### Selecting from crystals that contain silicon by transverse speed of sound

This search identifies, among 11 crystals that contain silicon, a crystal whose transverse speed of sound equals 5.3 km/s within 0.1 km/s, calculating one candidate at a time (PBEsol, the unnamed code). The volume per atom of each candidate is known from earlier calculations, as listed below.

```
candidate,structure,volume per atom (Å³)
NiIrSi2,Pmm2,12.405
W4Si7Ge,Imm2,13.553
NbW2Si6,Fmmm,13.698
TaSiC2,P6_3mc,12.172
AlAgSiTeSe3,P1,25.262
CuSi2P3,Imm2,17.678
SiGe3Sn2,P3m1,26.043
HfNbSiC,P4/mmm,14.576
SiSn4,R-3m,31.648
Si3GeO8,C2/m,8.227
Ti2SiC,Pmc2_1,11.605
```

Earlier results for crystals that contain silicon show that a larger volume per atom mostly goes with a lower transverse speed of sound, which guides the choice.

First, Si3GeO8 is calculated: 6.2 km/s. To lower the result, the next candidate has a larger volume per atom: W4Si7Ge at 13.553 Å³, yielding 4.4 km/s. A linear estimate places the target near a volume per atom of 10.890 Å³. The closest remaining candidate, Ti2SiC at 11.605 Å³, yields 5.3 km/s. This is the crystal sought, found after three runs.